### Finding the right pressure for a chosen volume per atom in NiRuSi4 (R-3m)

We look for the pressure that gives NiRuSi4 (R-3m) a volume per atom of 13.66 Å³, within 0.03 Å³. Each run is a PBEsol calculation in GPAW 26.7.0. Runs were possible at a fixed set of settings only. These were 0, 2, 4 and 8 GPa.

At 0 GPa, the calculation gives 13.97 Å³. The current value is too high. Here the physics helps, since pressure lowers the volume per atom. The next setting is therefore 2 GPa. It gives 13.80 Å³. Draw a straight line through the last two points. It reaches the target near 3.6 GPa. At 4 GPa, the nearest option, the result is 13.65 Å³. That is within the tolerance, and the search ends.